Using PBEsol in VASP, we look for the share of P replaced by As at which GaPO4 (P3_121) has a lattice parameter c of 11.3574 Å, give or take 0.0200 Å. Runs are limited to 0, 33.3, 66.7 and 100 %, and no other setting can be chosen.

The first run, at 100 %, gives 11.4923 Å. With the first result too high and the first setting already at the edge of the range, there is only one direction left to search. Running 33.3 % next gives 11.2344 Å. From a straight line through the last two points, the target should lie near 65 %. The nearest setting we can use is 66.7 %, and it gives 11.3617 Å. That is close enough to 11.3574 Å to fall within the tolerance, and the search stops after three runs.